Which of 13 crystals that contain aluminium has a minimum direct gap of 4.46 eV, within 0.20 eV, was determined by calculating the minimum direct gap of the candidates one by one with HSE06@PBE in GPAW. All calculations were performed on geometries previously relaxed with PBE.

The candidates are listed below together with their known mean atomic mass.

| candidate | structure | mean atomic mass (u) |
|---|---|---|
| Al5SbP4 | Imm2 | 38.1 |
| AlGaCdS4 | P2 | 48.2 |
| AlPO4 | P3_221 | 20.3 |
| Al7InAs3P5 | Cm | 42.7 |
| AlAgO2 | R3m | 41.7 |
| Al2CdTe4 | spinel | 96.7 |
| YAlGa4N6 | P3m1 | 39.9 |
| Al2GaN3 | Pm | 27.6 |
| LaAl2BiO6 | I-42m | 49.8 |
| Ga3AlAs4 | P-4m2 | 67.0 |
| Al4GaAs5 | Imm2 | 55.2 |
| YAlO3 | Cc | 32.8 |
| YAlN2 | R-3m | 36.0 |

Among crystals that contain aluminium, a higher mean atomic mass has been found in earlier results to go mostly with a smaller minimum direct gap, and the selection was guided accordingly.

The search was started with AlPO4, giving 7.57 eV. As the value was too high, Al4GaAs5 was taken next because of its higher mean atomic mass of 55.2 u. A value of 2.10 eV was obtained. According to a linear estimate, the target corresponded to a mean atomic mass of about 40.1 u. The next candidate was YAlGa4N6 (39.9 u), which gave 2.90 eV. Since the value fell short of the target, Al2GaN3, with a lower mean atomic mass of 27.6 u, was calculated next, yielding 4.32 eV. Agreement within the tolerance was thereby obtained, and the search among the crystals was ended after four runs.